# Volume per atom of ZnS (zinc blende) as a function of share of Zn replaced by Cd

Calculations with PBEsol in VASP are used to find the share of Zn replaced by Cd at which the volume per atom of ZnS (zinc blende) comes to 22.1 Å³, allowing a deviation of 0.3 Å³. It should be understood that results can be obtained solely at 0, 25, 50, 75 and 100 %.

At 75 %, the starting point, the result is 23.3 Å³. This is too high. Since a single run does not show in which direction to proceed, a second run is made at 100 %. It gives 24.8 Å³. Drawing a straight line through the two most recent results, one expects the target at roughly 55 %. At 50 %, the nearest setting to this, the value is 21.9 Å³. The result is thus close enough to the target, and the search is complete after three runs.

A complete list of the runs, arranged in the order in which they were made, is given below.

| share replaced (%) | volume per atom (Å³) |
|---|---|
| 75 | 23.3 |
| 100 | 24.8 |
| 50 | 21.9 |